From a set of 10 crystals of three elements, a crystal with a minimum direct gap of 1.49 eV, allowing a deviation of 0.09 eV, is to be found. Each candidate is calculated individually in the unnamed plane-wave code at the r2SCAN+rVV10 level. Prior to these calculations, all structures were relaxed with PBE.

The mean atomic mass of each candidate is already known and is listed in the following table.

| candidate | structure | mean atomic mass (u) |
|---|---|---|
| Pb5Se3S2 | C2/m | 133.7 |
| Al3BSb4 | P-43m | 72.3 |
| HgZnTe2 | R3m | 130.3 |
| Ga3InP4 | R3m | 56.0 |
| SnPbTe2 | C2/m | 145.3 |
| MgZnO2 | P3m1 | 30.4 |
| ZnPtF6 | R-3 | 46.8 |
| MgBe3O4 | Amm2 | 14.4 |
| Be3CdO4 | Amm2 | 25.4 |
| MgCdTe2 | R3m | 98.0 |

Candidates are selected using a trend found in earlier results for crystals of three elements: those with a higher mean atomic mass mostly have a smaller minimum direct gap.

1. As the first candidate, Be3CdO4 is calculated, and its minimum direct gap comes out as 2.67 eV.
2. The last result exceeds the target. A candidate with a higher mean atomic mass is therefore calculated: Al3BSb4 (72.3 u), which yields 0.71 eV.
3. Drawing a straight line through the last two points, the target should sit near a mean atomic mass of 53.6 u. Ga3InP4 is nearest among those left, with 56.0 u, and comes out at 1.29 eV.
4. From the last two results, a linear estimate points to a mean atomic mass of roughly 50.4 u. Among those left, ZnPtF6 is closest with 46.8 u. It returns 2.48 eV.

The search was concluded without a match after four runs. Based on the results obtained and the rule used to guide the search, the sought crystal is expected to have a mean atomic mass between 46.8 u and 56.0 u, but none of the untried candidates falls within this range. The closest result was obtained for Ga3InP4, with 1.29 eV.